This search uses LDA in SIESTA 5.4.2 to find out at which biaxial strain in the (100) plane the band gap of HfTi3O8 (Cm) comes to 2.28 eV, within 0.01 eV. Structure relaxation was done separately, with r2SCAN, ahead of the calculations reported here. The available settings are limited to -2, -1, 0, +1 and +2 %.

Run one is at 0 % and comes out at 2.18 eV. The result falls short of the target. To see which way to go, a second run at +1 % follows, giving 2.11 eV. A straight line through the last two runs reaches the target at about −1.4 %. The nearest available setting is −1 %, which gives 2.28 eV. That is within tolerance of the target, so the search stops here after three runs.